For LiCl (rock salt), the biaxial strain in the (111) plane is sought at which the density comes to 2.050 g/cm³ (within 0.004 g/cm³). Calculations with SevenNet-0 in SevenNet 0.13.0 were used for this. Only a fixed set of settings can be used for the runs, namely 0, +1, +2 and +3 %.

At 0 %, a value of 2.077 g/cm³ is obtained.
The value so far is too high. Since stretching a crystal usually lowers its density, the next run uses +1 %, which gives 2.050 g/cm³.
With this, the tolerance is satisfied and the search was stopped.